The question: at which pressure does the lattice parameter b of Sr2CrN3 (P-1) reach 5.77 Å, within 0.01 Å? Calculations with MS2 in VASP answer it. Only the settings 0, 3, 6 and 12 GPa are open to us.

The search starts at 0 GPa, which gives 5.95 Å.

At this point the value is too high. A known fact helps here: pressure usually shortens the lattice parameters. It points the search toward 3 GPa. The value for 3 GPa is 5.90 Å.

Fitting a straight line to the last two runs gives about 10.8 GPa. So the next run is at 12 GPa. It gives 5.77 Å.

That result is close enough to the target of 5.77 Å. The search stops here.